We search 10 crystals of space group Cm for an effective hole mass of 0.445 mₑ within 0.030 mₑ, computing one candidate at a time with LDA in VASP. Before these calculations, another method, r2SCAN, relaxed the structures. Previous calculations supply the minimum direct gap of all candidates, listed below.

| candidate | minimum direct gap (eV) |
|---|---|
| K2Na2H4SeS3 | 2.564 |
| Al5GaSb2P4 | 0.583 |
| InAlN2 | 1.235 |
| CaCu2SnSe3S | 0.412 |
| BaSrAs2O6 | 1.857 |
| AlGaIn4N6 | 0.649 |
| Ba4Y2ScSbSe10 | 1.254 |
| MgCd2HgSe4 | 0.386 |
| Zn3HgSe2S2 | 0.300 |
| Al5GaAs2P4 | 1.428 |

The choice follows a trend from earlier results for crystals of space group Cm. Where the minimum direct gap is larger, the effective hole mass is mostly larger as well.

CaCu2SnSe3S comes first, with an effective hole mass of 0.684 mₑ.

Too high, so you choose Zn3HgSe2S2, whose minimum direct gap is smaller at 0.300 eV. The calculation gives 0.154 mₑ.

The value is too low. Next is MgCd2HgSe4, whose minimum direct gap of 0.386 eV is larger, and the result is 0.183 mₑ.

None of the untried candidates has a minimum direct gap between 0.386 eV and 0.412 eV, the range that the results and the search rule point to. The search therefore ends without a match after three runs. The closest value comes from CaCu2SnSe3S: 0.684 mₑ.